This search covers 9 crystals that contain scandium. The target is an effective electron mass of 1.20 mₑ, within 0.04 mₑ. We run PBEsol in VASP 6.6.1 for one candidate at a time.

The table below shows the minimum direct gap for each candidate. These values come from earlier calculations.

\begin{tabular}{lrr}
\hline
candidate & structure & minimum direct gap (eV) \\
\hline
ScTaO4 & Pc & 3.04 \\
ScInW2O8 & P-3m1 & 3.18 \\
Y2ScAlGaN5 & Cm & 1.36 \\
ScAl2In3N6 & C2/m & 2.22 \\
La2ScGaO6 & Fm-3m & 3.13 \\
Sc4AlGa3N8 & P3m1 & 2.34 \\
ScTaSiGeO8 & I-4m2 & 4.14 \\
ScInN2 & P4/mmm & 0.88 \\
ScAgO2 & R3m & 1.92 \\
\hline
\end{tabular}

Earlier results for crystals that contain scandium show a pattern. Those with a larger minimum direct gap mostly have a larger effective electron mass. This guides our choice.

We start with ScAgO2. Its effective electron mass comes out as 0.45 mₑ. This falls short. We try La2ScGaO6, with a larger minimum direct gap of 3.13 eV. It gives 0.60 mₑ. Too low. We move to a larger minimum direct gap and choose ScTaSiGeO8, whose minimum direct gap is 4.14 eV. The result is 1.81 mₑ. This is too high. So we pick a crystal with a smaller minimum direct gap: ScInW2O8, with 3.18 eV. It gives 1.17 mₑ. This value is close enough to 1.20 mₑ. We have found our crystal.